Among 14 crystals of two elements, a crystal with a mean nearest-neighbour distance of 2.5291 Å within 0.0400 Å is sought. The mean nearest-neighbour distance is calculated for one candidate at a time, with r2SCAN in GPAW 26.7.0. Known values of mean atomic mass for all candidates are given in the following table.

| candidate | mean atomic mass (u) |
|---|---|
| Ga2Cu (antifluorite) | 68 |
| CoPb (P6/mmm) | 133 |
| BaS (rock salt) | 85 |
| GaN (rock salt) | 42 |
| NbHg (Pmma) | 147 |
| LiPb (CsCl type) | 107 |
| MgPt (P2_13) | 110 |
| VS (Pnma) | 42 |
| Cu2Pt3 (P-3m1) | 142 |
| TiMo (C2/m) | 72 |
| Si3C (Cm) | 24 |
| TiCd (CsCl type) | 80 |
| Li3P (P6_3/mmc) | 13 |
| LaC2 (I4/mmm) | 54 |

A trend is known from earlier results for crystals of two elements: a higher mean atomic mass mostly goes with a larger mean nearest-neighbour distance. It is applied here to guide the choice.

The search starts with MgPt, which gives 2.6562 Å. As the last value lies above the target, LiPb, with a lower mean atomic mass of 107 u, follows. It yields 3.0713 Å. The value obtained for LiPb moved in the wrong direction, so the mean atomic mass alone does not decide the outcome. Further candidates are calculated. With the result too high, LaC2 is calculated next, as its mean atomic mass of 54 u is lower. The value obtained is 1.7399 Å. A straight line through the last two results puts the target at a mean atomic mass of about 85 u. Of the remaining candidates, BaS comes nearest (85 u) and gives 3.2201 Å. The last two results, joined by a straight line, point to a mean atomic mass of about 71 u. The candidate TiMo, with 72 u, lies closest and gives 2.6029 Å. By linear estimate, the target corresponds to a mean atomic mass of about 70 u. The next candidate is therefore Ga2Cu, whose mean atomic mass is 68 u. It gives 2.4933 Å. The crystal sought is thereby found, and no further candidates are examined.